In this protocol the ionisation energy of 12 films with (11-20) faces that contain sulfur is calculated one crystal after the other with r2SCAN in VASP until one of them reaches 5.15 eV within 0.08 eV. For each candidate, the mean nearest-neighbour distance is already known from previous calculations, as the table shows.

| candidate | crystal structure | film | mean nearest-neighbour distance (Å) |
|---|---|---|---|
| Cd2SeS(11-20) | P3m1 | 6.3 Å | 2.5253 |
| SnPb4TeS4(11-20) | R3m | 8.5 Å | 2.7453 |
| NaS(11-20) | P6_3/mmc | 4.5 Å | 2.4195 |
| SnPb4Te3S2(11-20) | R-3m | 4.4 Å | 2.8537 |
| CdHgSeS(11-20) | R3m | 8.6 Å | 2.5355 |
| ZnS(11-20) | R3m | 7.6 Å | 2.2697 |
| Cd5Te4S(11-20) | R3m | 9.0 Å | 2.7050 |
| MgZnSeS(11-20) | R3m | 4.0 Å | 2.3116 |
| CdPbTeS(11-20) | R3m | 8.4 Å | 2.6552 |
| CrCuS2(11-20) | R3m | 6.9 Å | 2.2470 |
| ZnPbS2(11-20) | R3m | 7.8 Å | 2.3995 |
| Be4CdSe2S3(11-20) | R3m | 3.6 Å | 2.0772 |

For films with (11-20) faces that contain sulfur, earlier results indicate that a larger mean nearest-neighbour distance mostly comes with a lower ionisation energy, so the next candidate is picked accordingly.

The search starts with Cd2SeS(11-20), whose ionisation energy is calculated to be 6.18 eV. Because the last result is too high, we move to SnPb4TeS4(11-20), whose mean nearest-neighbour distance of 2.7453 Å is larger. The calculation yields 4.52 eV. By a straight line through the last two results, the target lies near a mean nearest-neighbour distance of 2.6618 Å. CdPbTeS(11-20) comes closest among the rest (2.6552 Å) and gives 5.09 eV. That agrees with the target of 5.15 eV closely enough, so this is the crystal in question, and the search stops.